# Selecting a crystal by minimum direct gap from a set of crystals that contain indium

The task is to pick from 9 crystals that contain indium the one whose minimum direct gap comes within 0.1 eV of 2.2 eV. Calculations with BLYP in SIESTA are run for one candidate at a time. The calculations were done on structures relaxed beforehand with a separate method, PBEsol.

Each candidate is listed below together with its mean atomic mass, which is known beforehand.

| candidate | structure | mean atomic mass (u) |
|---|---|---|
| InBiO3 | R32 | 74.4 |
| GaInO3 | R32 | 46.5 |
| AlGaIn2O6 | P-6m2 | 42.2 |
| Al2GaInO6 | P-6m2 | 33.5 |
| Sc3In2N5 | I4/mmm | 43.5 |
| Al3InO6 | Cm | 29.2 |
| MgZnIn4O8 | F-43m | 48.4 |
| ScInO3 | R3c | 41.6 |
| ScInO3 | R32 | 41.6 |

For crystals that contain indium, earlier results indicate that mean atomic mass and minimum direct gap mostly run against each other. A higher mean atomic mass tends to mean a smaller value of minimum direct gap, and we let this steer the search.

We start with GaInO3, for which the calculation gives 1.8 eV. We are below the target and therefore move to a lower mean atomic mass. For ScInO3 (R3c), at 41.6 u, we find 3.0 eV. The straight line through the two latest results meets the target at a mean atomic mass of about 44.9 u. Among the remaining crystals Sc3In2N5, with 43.5 u, is closest, and its result is 0.6 eV. The value lies below the target, so the next candidate should have a lower mean atomic mass. We take AlGaIn2O6, with 42.2 u, and obtain 2.2 eV. The result meets the condition, so this is the crystal sought, found after four runs.